### Finding a target formation energy among crystals that contain tungsten

Task: which of 9 crystals that contain tungsten has a formation energy of -0.226 eV/atom, within 0.030 eV/atom? We calculate the formation energy with PBE+D3(BJ) in the unnamed code, one candidate at a time. The table below shows the volume per atom for each candidate. These values come from earlier calculations.

```
candidate  structure  volume per atom (Å³)
TaNbWSe6          Cm                20.567
PtW2Se2S4         Cm                19.261
VW3S8           Pmm2                17.119
TiW3Te4S4         Pm                21.343
WMoO4          P-3m1                11.483
WMoSeS3         P3m1                17.942
Hf3WSe3S5         Pm                21.260
WSnTe2S2          Cm                23.492
W3MoTeSe7         Pm                20.948
```

Among crystals that contain tungsten, the formation energy is mostly higher where the volume per atom is larger. This is known from earlier results. We choose candidates with it in mind.

1. We start with WMoO4. Its formation energy comes out as -1.893 eV/atom.
2. This is too low. So we pick a crystal with a larger volume per atom: WSnTe2S2, with 23.492 Å³. It gives -0.240 eV/atom.

The search ends here, after two runs. This is the crystal we looked for.